Among 11 crystals of space group P3m1 that contain oxygen, we search for one with an elastic constant C13 of 89.4 GPa within 3.0 GPa. Candidates are computed one by one using MACE-MPA-0 in MACE 0.3.16. For each candidate, the volume per atom from earlier calculations is shown below.

| candidate | volume per atom (Å³) |
|---|---|
| NaLiNbO2 | 13.304 |
| La2Lu2Y2O9 | 14.359 |
| Zn2HgO3 | 14.177 |
| CaTiTeO2 | 16.601 |
| LaGdTeO2 | 21.280 |
| BaSrSnPbO6 | 19.412 |
| CaTiSO2 | 14.167 |
| CeLuO3 | 14.135 |
| ScAgSO | 18.468 |
| Zn2CdCuO4 | 13.277 |
| Mg3Zn4CdO8 | 12.798 |

For crystals of space group P3m1 that contain oxygen, earlier results show that a larger volume per atom mostly goes with a lower elastic constant C13. This trend guides the choice of the next candidate.

For LaGdTeO2, the first candidate, the calculated elastic constant C13 is 61.3 GPa.

A smaller volume per atom is needed, and ScAgSO (18.468 Å³) is calculated next, returning 52.0 GPa.

For ScAgSO, the value departs from the target despite the guidance from volume per atom. Other factors evidently matter, and the search goes on. Since the value is too low, La2Lu2Y2O9 is tried next, having a smaller volume per atom of 14.359 Å³. It yields 88.8 GPa.

With this, the crystal sought is found after three runs.